Bulk modulus among crystals of space group I-4m2

Task: among 14 crystals of space group I-4m2, find one with a bulk modulus of 58 GPa, within 1 GPa. Each candidate is calculated in turn with r2SCAN in GPAW.

The table below gives the volume per atom for each candidate. The values come from earlier calculations.

| candidate | volume per atom (Å³) |
|---|---|
| Al2AgAsSe2 | 24.16 |
| Cd2HgTe2Se | 33.02 |
| AlIn2P3 | 23.82 |
| Zn3Te2Se | 26.35 |
| Ga2AgAsS2 | 22.20 |
| ZnCd2Te3 | 32.72 |
| Ga3SbAs2 | 24.77 |
| Zn2HgTe2Se | 28.53 |
| Ga2InSb2As | 28.61 |
| In2AgAsSe2 | 28.19 |
| NaLiPtH4 | 11.29 |
| Al3As2P | 22.12 |
| Ga2InSb2P | 27.64 |
| AlIn2As3 | 26.39 |

For crystals of space group I-4m2, those with a larger volume per atom mostly have a lower bulk modulus. This guides the choice.

The first candidate is AlIn2As3. Its bulk modulus comes out as 64 GPa. The result is above the target. We pick a crystal with a larger volume per atom. This is Ga2InSb2As, at 28.61 Å³. It gives 55 GPa. A straight line through the last two results puts the target at a volume per atom of about 27.87 Å³. Of those left, Ga2InSb2P comes nearest, with 27.64 Å³. It gives 58 GPa. The result meets 58 GPa. This is the crystal we sought, found after three runs.